## Selecting from crystals that contain gallium by band gap

This search covers 14 crystals that contain gallium, and the aim is a band gap of 2.28 eV within 0.09 eV. Candidates are calculated one by one with vdW-DF-C09 in SIESTA. Structures used here come from an earlier relaxation with PBE.

The following table gives the mean atomic mass of each candidate, which is already known.

```
candidate           mean atomic mass (u)
GaInN2 (F-43m)                     53.14
GaInN2 (Ima2)                      53.14
Al5GaAs5P (Pm)                     50.85
Al5GaSb2As3P (Pm)                  58.66
GaHgTeSe (P4/mmm)                 119.22
Ga3InO6 (Cm)                       42.00
Nb2GaAsS4 (P-3m1)                  57.34
Al2Ga3BN6 (P3m1)                   29.83
GaNi2Bi (Pmn2_1)                   99.02
GaPt3 (Cu3Au type)                163.74
AlGa2As3 (Imm2)                    65.20
Ga2Pd5Pt (I4/mmm)                 108.33
GaCo (CsCl type)                   64.33
Ga2O3 (R-3c)                       37.49
```

Among crystals that contain gallium, a higher mean atomic mass has mostly gone with a smaller band gap in earlier results. The choice of candidates follows this trend.

The search opens with AlGa2As3, which gives 0.71 eV. The value lies below the target, so the search turns to a lower mean atomic mass and takes Al2Ga3BN6, at 29.83 u. This gives 2.70 eV. A straight line through the last two results puts the target at a mean atomic mass of about 37.30 u. Of those left, Ga2O3 comes nearest (37.49 u), and it gives 2.22 eV. This crystal is the one the search was looking for, found after three runs.